One of 10 crystals that contain antimony is wanted with an elastic constant C12 of 34.2 GPa, within 0.8 GPa. Candidates are calculated one at a time with PET-OMat-S+D3(BJ), using UPET.

Each candidate's mean nearest-neighbour distance has been calculated before, and those values are collected below.

```
candidate            mean nearest-neighbour distance (Å)
Al5BiSb4 (R3m)                                     2.671
Bi3Sb5 (R3m)                                       2.963
Al3SbAs2 (P3m1)                                    2.488
Ga3InSb4 (P-4m2)                                   2.684
Al2GaSbAs2 (P3m1)                                  2.489
Ga3In2Sb5 (I-4m2)                                  2.714
Ga2InSb3 (P6_3mc)                                  2.689
GaIn2Sb3 (P3m1)                                    2.745
LuY2Ni3Sb3 (P3m1)                                  2.684
SnBi2Sb2Te7 (P-3m1)                                3.069
```

In earlier calculations on crystals that contain antimony, a larger mean nearest-neighbour distance has mostly been accompanied by a lower elastic constant C12, which gives the search a sensible direction.

The search starts with Al3SbAs2, which gives 40.9 GPa. Since the value is above the target, the search moves to a crystal with a larger mean nearest-neighbour distance, namely Al5BiSb4 (2.671 Å), which gives 33.9 GPa. Al5BiSb4 meets the target with 33.9 GPa, after two runs.